## Transverse speed of sound target across crystals of space group C2

Which of 10 crystals of space group C2 has a transverse speed of sound of 2.51 km/s, within 0.04 km/s? Candidates are calculated one by one with MACE-MPA-0 in MACE 0.3.16. Volume per atom of the candidates, from earlier calculations:

| candidate | volume per atom (Å³) |
|---|---|
| Al2Ag2SO3 | 14.986 |
| Fe6CoNiB8 | 7.792 |
| MgZn3Cd2O6 | 13.759 |
| MgCu2GeSe2S2 | 21.505 |
| LuTaO4 | 12.758 |
| CoNiCu | 11.263 |
| Tl3Cu5O4 | 18.965 |
| Ge2CO6 | 11.737 |
| GaWP | 14.309 |
| Rb2NaTi2AgO6 | 15.905 |

Among crystals of space group C2, earlier results link a larger volume per atom to a lower transverse speed of sound in most cases. The search uses this to pick the next candidate.

1. Run 1, Ge2CO6: 3.15 km/s.
2. The result is above target, so GaWP, with a larger volume per atom of 14.309 Å³, is next. It gives 2.50 km/s.

The result is close enough to 2.51 km/s, so this crystal is the one. Search finished.